Using VASP 6.6.1 with PBE+D4, we calculate the band gap of 10 crystals that contain oxygen, one at a time, looking for a value of 5.64 eV within 0.20 eV. Before these calculations, all structures were relaxed using PBEsol. The following table gives the known mean atomic mass for each candidate.

```
candidate          mean atomic mass (u)
LuAlO3 (P6_3/mmc)                  50.0
CaSO4 (F-43m)                      22.7
Mg3ZnO4 (P3m1)                     25.3
Cu2HIO (Pnma)                      54.2
Bi2SeO2 (I4/mmm)                  105.8
SiO2 (P1)                          20.0
Mg2CdHg3O6 (R3)                    71.6
MgZnO2 (P4/mmm)                    30.4
TeO3 (R-3c)                        43.9
Na2HIO (Pnma)                      38.0
```

Previous work on crystals that contain oxygen shows that a higher mean atomic mass mostly comes with a smaller band gap, which gives us a sensible order in which to try the candidates.

The search begins with Cu2HIO, for which the result is 0.65 eV. The result is below the target, so we move to a crystal with a lower mean atomic mass. We choose SiO2 (20.0 u), which gives 5.65 eV. This is the crystal we were looking for, so the search stops here.